Target for this series: a mean nearest-neighbour distance of 2.898 Å for La3Si2 (P4/mbm), within 0.001 Å, by adjusting the biaxial strain in the (110) plane. Calculations are done with PBE in VASP. Calculations could be carried out only at the following settings: -1.5, -1, -0.5 and 0 %.

The first run, at 0 %, gave 2.908 Å.

It is known that stretching a crystal usually moves its atoms apart. As the present value is too high, the search moved to −1 %, which gave 2.901 Å.

According to a linear estimate based on the last two runs, the target lies at about −1.43 %. The nearest possible setting is −1.5 %, and it gave 2.898 Å.

This result falls within the accepted tolerance around the target of 2.898 Å. No further setting was tested.